Target: a volume per atom of 34.706 Å³ (tolerance 0.060 Å³) for ZnIn2Te4 (I-4), to be reached by adjusting the biaxial strain in the (001) plane. Method PET-MAD-S 1.6, code UPET 0.3.1. Only the settings -1.6, -0.8, 0, +0.8 and +1.6 % are available for runs.

The search begins at 0 %, which gives 34.170 Å³. Because stretching a crystal usually gives it more volume, a value that is too low calls for a move toward +0.8 %. That run gives 34.454 Å³. A straight line through the last two runs reaches the target at about +1.51 %. The nearest available setting is +1.6 %, which gives 34.726 Å³. That meets the target of 34.706 Å³. Search complete.